To locate the strain along [100] under uniaxial stress that brings the uniaxial stress of Cu2GeO4 (I4_1/amd) to -1.86 GPa (tolerance 0.40 GPa), we carried out a series of PBE calculations with VASP. Calculations are available only at the following settings: -2, -1, +1 and +2 %.

The first run, at +1 %, gives 1.94 GPa.

Because more stretching needs more tensile stress, a value that is too high indicates on which side the target lies. The next run was therefore made at -2 % and yielded -3.74 GPa.

From a linear estimate based on the last two runs, the target should be reached near -1.0 %. The run at -1 %, the nearest available setting, gives -1.91 GPa.

The result is within the tolerance, so no further runs were required.

The table below summarizes all runs described above, in chronological order.

| strain (%) | uniaxial stress (GPa) |
|---|---|
| 1 | 1.94 |
| -2 | -3.74 |
| -1 | -1.91 |